Goal: among 9 films that contain molybdenum, find one with a density of states near the Fermi level of 0.52 states/eV per atom, within 0.01 states/eV per atom. Density of states near the Fermi level is calculated one candidate at a time with r2SCAN in GPAW 26.7.0. Mean nearest-neighbour distance of the candidates, from earlier calculations:

```
candidate	crystal structure	film	mean nearest-neighbour distance (Å)
WMo(010)	Cmme	6.7 Å	2.68
MoP(11-20)	WC type	9.6 Å	2.42
MoB(001)	Cmcm	7.7 Å	2.04
WMoSi4(100)	Cmmm	9.0 Å	2.53
TiMo(010)	Cmmm	9.3 Å	2.67
MoSiGe(010)	Fdd2	8.8 Å	2.49
WMo2(0001)	CdI2 type	10.9 Å	2.60
MoB2(11-20)	P6/mmm	6.0 Å	1.93
Mo2Si3Ge(010)	Amm2	6.8 Å	2.56
```

Earlier results on films that contain molybdenum show a trend: where mean nearest-neighbour distance is larger, density of states near the Fermi level is mostly higher. Candidates are chosen with this in mind.

Run 1, Mo2Si3Ge(010): 0.63 states/eV per atom. The result is above target, so MoP(11-20), with a smaller mean nearest-neighbour distance of 2.42 Å, is next. It gives 0.84 states/eV per atom. MoP(11-20) goes the wrong way. Mean nearest-neighbour distance alone does not decide the outcome. Result too high. Next candidate MoB(001), mean nearest-neighbour distance 2.04 Å, smaller than before. Result 0.63 states/eV per atom. Result too high. Next candidate MoB2(11-20), mean nearest-neighbour distance 1.93 Å, smaller than before. Result 0.52 states/eV per atom. This crystal meets the target within tolerance. The search stops here.